Calculations with PBE in GPAW are used to find the biaxial strain in the (0001) plane that brings the volume per atom of HgZnTe2 (R3m) to 33.707 Å³, within 0.090 Å³. Calculations are available only at the following settings: -2, -1, 0, +1 and +2 %.

A first run is made at 0 %. It gives 32.858 Å³. It is known that stretching a crystal usually gives it more volume. As the value is too low, the search moves to +2 % and obtains 33.737 Å³. This is within the tolerance, which ends the search after two runs.